For WMoSeS3 (P3m1), the share of S replaced by Bi giving a lattice parameter c of 12.7956 Å (within 0.0300 Å) is determined by PET-OMat-S+D3(BJ) calculations in UPET. Runs can be made at 0, 3.7, 8.33 and 16.67 % and at no other settings.

A first run at 8.33 % gives 12.7495 Å.

This is too low, and one run does not show which way to go. A second run at 0 % gives 12.3903 Å.

The last step went the wrong way, so 16.67 %, on the other side, is next. It gives 12.8758 Å.

The target of 12.7956 Å lies between the results for 8.33 % and 16.67 %, which are neighbouring settings, yet neither result is within tolerance. The search ends without a match. The nearest result, 12.7495 Å, comes from 8.33 %. Linear interpolation places the target at about 11.4 %.